The question here is at which biaxial strain in the (001) plane the minimum direct gap of YNbSi2O8 (I-4) reaches 2.86 eV, within 0.02 eV. We answer it with PBE calculations in VASP. The available settings are limited to -3.6, -2.4, -1.2 and 0 %.

At 0 %, the first calculation yields 2.74 eV.

The first run already used a setting at one end of the range, and its result came out too low. That leaves only the settings on one side, so the next run uses -1.2 %, which gives 2.85 eV.

This is close enough to the target, and no further runs are needed.